Comparing crystals that contain scandium against a target mean nearest-neighbour distance

Among 13 crystals that contain scandium, we look for one with a mean nearest-neighbour distance of 2.35 Å, within 0.03 Å, calculating each candidate separately with MACE-MPA-0+D3(BJ) in MACE 0.3.16. Each candidate is listed here with its mean atomic mass, which needs no new calculation.

| candidate | structure | mean atomic mass (u) |
|---|---|---|
| Sc2Zn2CdO6 | R3m | 39 |
| YSc3B4O12 | R32 | 23 |
| CuScO2 | R-3m | 35 |
| Y2ScCu3O6 | C2/m | 42 |
| Sc2AlGaIn2N6 | Pm | 42 |
| KScTeS | R3m | 61 |
| Sc3AlN4 | Cmmm | 27 |
| LiScO2 | P4_12_12 | 21 |
| Sc3Al2N5 | Immm | 26 |
| Y2ScInN4 | R3m | 49 |
| Sc4AlN5 | R-3m | 28 |
| ScHO2 | P2_1/m | 19 |
| La2Y2Sc3AlO12 | P-4 | 40 |

For crystals that contain scandium, earlier results suggest that the mean atomic mass and the mean nearest-neighbour distance tend to rise together. Candidates with a higher mean atomic mass are therefore expected to have a larger mean nearest-neighbour distance.

1. The first candidate is YSc3B4O12, and its mean nearest-neighbour distance comes out as 1.53 Å.
2. The value falls short of the target, so the next choice is Y2ScInN4, whose mean atomic mass is higher at 49 u. Its result is 2.35 Å.

With this result, the search has found its crystal after two runs.